For AlGa2PN2 (P3m1), we searched for the biaxial strain in the (0001) plane yielding an in-plane stress of -1.7 GPa within 0.4 GPa, with each run calculated at the PBE level in the unnamed code. Runs can be carried out only at -1.5, -0.75, +0.75 and +1.5 %, with no intermediate settings.

The search starts at +1.5 % with a result of 3.6 GPa. It is known that more stretching needs more tensile stress. As the value reached so far is too high, the search moves to the side this points to, where +0.75 % gives 1.9 GPa. The linear estimate based on the last two runs is about -0.84 %, and the closest setting that can be used, -0.75 %, gives -2.0 GPa. With this result inside the tolerance, the search stops, having taken three runs in total.